Selecting among crystals of 5 elements by formation energy

Among 11 crystals of 5 elements, we want the one whose formation energy lies within 0.100 eV/atom of -2.502 eV/atom. We calculate the formation energy for one candidate at a time with vdW-DF-C09, using SIESTA 5.4.2. The candidates and their known mean atomic mass are listed below.

| candidate | structure | mean atomic mass (u) |
|---|---|---|
| SrCaTiSnO6 | Pmmm | 39.0 |
| ZrHf2TeSeS4 | Cm | 87.0 |
| Al8CoCuRh2Ru4 | Cmmm | 59.3 |
| CaZrSnPbO6 | F-43m | 55.3 |
| Al2Ga2In4Sb3As5 | Cm | 87.0 |
| Sr3LaTaAl3O12 | Amm2 | 42.8 |
| TiSn2TeSeS4 | Cm | 68.9 |
| CaHfSnPbO6 | F-43m | 64.0 |
| GaSb3Te2SeS3 | Cm | 86.5 |
| Sr3CaZn2W2O12 | P1 | 49.7 |
| VWTe2SeS | P3m1 | 100.2 |

Earlier results for crystals of 5 elements show that those with a higher mean atomic mass mostly have a higher formation energy. We use this to guide the choice of the next candidate. Starting with Sr3LaTaAl3O12, we obtain -3.462 eV/atom. That is below the target, so the next candidate should have a higher mean atomic mass: Al8CoCuRh2Ru4, whose mean atomic mass is 59.3 u. It gives -0.700 eV/atom. According to a straight line through the two most recent results, the target corresponds to a mean atomic mass of about 48.5 u. The candidate closest to this value is Sr3CaZn2W2O12, with 49.7 u, and it produces -2.899 eV/atom. The last two results, joined by a straight line, indicate a mean atomic mass of about 51.4 u. The next candidate is therefore CaZrSnPbO6, whose mean atomic mass of 55.3 u is closest, and the calculation gives -2.493 eV/atom. This is close enough to the target, and the search among the candidates ends here after four runs.